## Crystals that contain selenium: identification of a crystal with a specified maximum zone-centre phonon frequency without LO shift

Target: a maximum zone-centre phonon frequency without LO shift of 281.3 cm⁻¹ within 4.0 cm⁻¹, among 9 crystals that contain selenium. Each candidate was calculated individually with PBE+D3(BJ) using the unnamed code. The mean nearest-neighbour distance of each candidate, taken from earlier calculations, is listed below.

```
candidate,mean nearest-neighbour distance (Å)
Ga2TeSe (R3m),2.5117
SeS2 (C2),2.1414
WMoSe4 (P-6m2),2.5301
Ga2In2Se3S (P3m1),2.5408
BiSb3Te4Se2 (Cm),2.9876
W4TeSe7 (P3m1),2.5514
WTeSe (P6_3mc),2.6026
Ga4TeSe3 (P3m1),2.4857
GeSeS (P-3m1),2.4946
```

Earlier results for crystals that contain selenium show that those with a larger mean nearest-neighbour distance mostly have a lower maximum zone-centre phonon frequency without LO shift. This trend guided the choice of candidates.

Starting with GeSeS, the maximum zone-centre phonon frequency without LO shift comes out as 374.7 cm⁻¹.

This is above the target, so a crystal with a larger mean nearest-neighbour distance was chosen next: BiSb3Te4Se2, whose mean nearest-neighbour distance is 2.9876 Å. It gives 173.1 cm⁻¹.

Since the value falls short of the target, WTeSe was taken next because of its smaller mean nearest-neighbour distance of 2.6026 Å. The result is 279.7 cm⁻¹.

This crystal is the one sought, and the search ends after three runs.